We sought the pressure at which the lattice parameter c of Al4GaAsP4 (R3m) reaches 47.3201 Å to within 0.0700 Å, using PET-OMat-S calculations in UPET 0.3.1. Runs are available at 0, 2, 4, 6 and 8 GPa and at no other settings.

The search started at 0 GPa, where the value obtained was 48.0914 Å. The current result was too high, and given that pressure usually shortens the lattice parameters, the appropriate next setting was 2 GPa. This run returned 47.7033 Å. A straight line through the last two points reaches the target at about 4.0 GPa. The nearest available setting is 4 GPa, which gave 47.3513 Å. With this value inside the tolerance, the search was concluded.